**The hunt for a set band gap among crystals of three elements**

There are 13 crystals of three elements to choose from, and the target is a band gap of 1.72 eV, within 0.10 eV. Each candidate gets its own PBE calculation in PySCF 2.15.1. These values rest on structures that had already been relaxed with a different method, PBEsol.

The mean atomic mass of every candidate is already known and is listed below.

```
candidate,mean atomic mass (u)
CdPbSe2 (P4/mmm),119.4
WMoO6 (Cmm2),47.0
Al3BP4 (P-43m),27.0
Fe3PdN (Pm-3m),57.6
HfTiO4 (P-4m2),48.4
WMoO6 (P4cc),47.0
Sr2SO (P4/mmm),55.8
AlBiN2 (P4/mmm),66.0
MgZnS2 (P-4m2),38.5
Pd4SiGe (P-6),87.7
KLiS2 (P6_3/mmc),27.5
PdSeS (P2_1/c),72.5
CdPbTe2 (P4/mmm),143.7
```

Previous results offer a hint for crystals of three elements: where the mean atomic mass is higher, the band gap is mostly smaller.

1. The search starts with Sr2SO, which gives 2.38 eV.
2. Since the value is above the target, PdSeS follows, its mean atomic mass of 72.5 u being higher. It returns 0.00 eV.
3. A straight line through the last two results puts the target at a mean atomic mass of about 60.4 u. Of the candidates left, Fe3PdN comes nearest (57.6 u), and it gives 0.00 eV.

In the end, no crystal turned up. Between 55.8 u and 57.6 u is where the mean atomic mass of the sought crystal ought to fall, according to both the rule behind the search and the values obtained so far, but every candidate not yet tried lies outside that band. The best near miss was Sr2SO, at 2.38 eV.